### Data on C (diamond): pressure and the resulting mean nearest-neighbour distance

The aim is to find the pressure at which the mean nearest-neighbour distance of C (diamond) reaches 1.5362 Å, to within 0.0007 Å. The mean nearest-neighbour distance is calculated with r2SCAN in VASP. Calculations are available only at the following settings: 0, 3, 6, 9 and 12 GPa.

The search begins at 12 GPa, which gives 1.5299 Å. As the result to date is too low, and because pressure usually brings the atoms closer together, the search moves to 6 GPa. This gives 1.5363 Å. This is within the tolerance, and the search ends after two runs. An interpolation between the runs places exactly 1.5362 Å at about 6.09 GPa.